We search for the pressure that brings the density of AsF5 (I4/m) to 3.68 g/cm³ ± 0.02 g/cm³, using PBE+D3(BJ) in VASP 6.6.1. Runs are restricted to 0, 0.5, 1, 1.5 and 2 GPa, with no intermediate settings possible.

A first calculation at 0 GPa returns 3.43 g/cm³. The value so far is too low. Since pressure raises the density, the next run uses 0.5 GPa, which gives 3.57 g/cm³. A straight line through the two latest results crosses the target at roughly 0.89 GPa. With 1 GPa as the nearest available setting, the run gives 3.67 g/cm³. That matches the target of 3.68 g/cm³ within the tolerance, and the search stops here.